## Choosing the pressure that gives HfTaC2 (P4/mmm) a wanted change in volume per atom

The question is at which pressure the change in volume per atom of HfTaC2 (P4/mmm) reaches -1.74 %, within 0.20 %. Calculations with PBE in VASP answer it. Runs can be carried out at 5, 10, 15 and 20 GPa and at no other settings.

The first run is at 15 GPa. It gives -4.71 %. This value is too low. One run does not show which way to go. A second run is therefore made at 5 GPa. It gives -1.70 %. This is within the tolerance of the target. The search stops here. Between the runs, the value would be exactly -1.74 % at about 5.13 GPa, by interpolation.